# VAl3 (I4/mmm): density against biaxial strain in the (001) plane

At what biaxial strain in the (001) plane does the density of VAl3 (I4/mmm) equal 3.739 g/cm³ to within 0.010 g/cm³? This is determined by r2SCAN+rVV10 calculations in VASP. The set of permitted settings is restricted to 0, +1.2, +2.4 and +3.6 %.

The first run, at 0 %, gives 3.814 g/cm³. It is known that stretching a crystal usually lowers its density. With the present value too high, the next run uses +2.4 % and gives 3.670 g/cm³. A straight line through the two most recent runs puts the target at roughly +1.3 %. The next run uses +1.2 %, the closest possible setting, and yields 3.740 g/cm³. The deviation from 3.739 g/cm³ is within the tolerance. The search is complete after three runs.